This memo reports a search among 9 crystals that contain gallium for one with a longitudinal speed of sound of 3.24 km/s, to within 0.20 km/s. Candidates are calculated one after another with PBEsol using the unnamed plane-wave code. Each candidate's mean atomic mass is available beforehand, as listed here.

| candidate | structure | mean atomic mass (u) |
|---|---|---|
| MgGa2Te2Se2 | C2 | 82.41 |
| Ga4SbAs2P | P3m1 | 72.68 |
| AlGaPN | Pmm2 | 35.42 |
| Al5GaP3N3 | P3m1 | 28.30 |
| Al3GaP4 | Pm | 34.32 |
| Al2GaB3Sb6 | P3m1 | 73.89 |
| Cs2LiGaH6 | P-3m1 | 34.85 |
| AlGaInP3 | Imm2 | 50.74 |
| KMg2GaS4 | I-42m | 35.71 |

For crystals that contain gallium, earlier results link a higher mean atomic mass to a lower longitudinal speed of sound in most cases. The choice of candidates follows that trend.

A first calculation for AlGaPN returns 7.29 km/s.

With the result too high, the search moves to MgGa2Te2Se2, whose mean atomic mass is 82.41 u, a higher value. It yields 3.39 km/s.

The crystal meets the requirement, so no further candidates are checked. Total: two runs.